This section looks for the pressure at which the mean nearest-neighbour distance of Cs2AgBiBr6 (Fm-3m) comes to 2.94 Å (to within 0.01 Å). The calculations use PBEsol in VASP. Runs are possible at 0, 1, 2 and 4 GPa and at no other settings.

At 1 GPa, the starting point, the result is 2.96 Å. So far the result is too high. Given that pressure usually brings the atoms closer together, the setting on the side indicated is 4 GPa, and it yields 2.88 Å. From the last two runs, a linear estimate places the target near 1.8 GPa. The run at 2 GPa, the nearest available, yields 2.93 Å. The value lies inside the tolerance, so the search finishes with three runs.